Finding the biaxial strain in the (0001) plane that brings Ta3AlC2 (P6_3/mmc) to a chosen volume per atom

To find where the volume per atom of Ta3AlC2 (P6_3/mmc) comes to 13.413 Å³, within 0.040 Å³, we vary the biaxial strain in the (0001) plane and calculate each setting with MACE-MPA-0 in MACE 0.3.16. Each candidate setting must come from this list: 0, +1.2, +2.4 and +3.6 %.

At 0 %, the calculation returns 13.146 Å³. The value so far is too low. Since stretching a crystal usually gives it more volume, the next run moves to +2.4 %, which gives 13.532 Å³. A linear estimate from the last two results points to about +1.7 %. We run the closest setting, +1.2 %, and get 13.335 Å³. The search ends without a match. Settings +1.2 % and +2.4 % sit next to each other and their results enclose the target of 13.413 Å³, but each falls outside the tolerance. The best available is +1.2 %, giving 13.335 Å³. Interpolating linearly between the two puts the target at roughly +1.7 %.